# Searching crystals that contain mercury for a target bulk modulus

Looking among 15 crystals that contain mercury for a bulk modulus of 75.6 GPa within 2.0 GPa. Bulk modulus is calculated for one candidate at a time, with PBEsol in VASP.

The table gives the volume per atom of each candidate, taken from earlier calculations.

```
candidate           volume per atom (Å³)
NaHgSb (P6_3/mmc)                  28.59
Hg2SeS (P6_3mc)                    27.25
In2HgSe4 (I-4)                     28.27
MgHg3Se2S2 (R3m)                   26.48
Be3HgTe4 (P-43m)                   24.98
Cs2HgSnTe4 (I-42m)                 38.07
MgAl4HgO8 (F-43m)                  10.24
Hg3TeS2 (I-4m2)                    28.36
BeHgS2 (P-4m2)                     19.12
Mg2HgTe2Se (I-4m2)                 31.17
Cd3HgSe2S2 (P3m1)                  26.67
Mg3HgTe4 (P-43m)                   33.68
Cd3HgTe3S (Pm)                     31.84
Hg4TeSe3 (Pmm2)                    30.35
BaHgF4 (R-3m)                      16.87
```

Earlier results for crystals that contain mercury show that those with a larger volume per atom mostly have a lower bulk modulus. This guides the choice. First candidate: Mg3HgTe4, bulk modulus 37.5 GPa. The result is too low, so Hg2SeS follows, its volume per atom smaller at 27.25 Å³. Result 54.9 GPa. The last two results, joined by a straight line, reach the target at a volume per atom of approximately 19.60 Å³. The next candidate is therefore BeHgS2 (19.12 Å³), giving 76.2 GPa. This crystal lies within tolerance of the target, and the search is complete.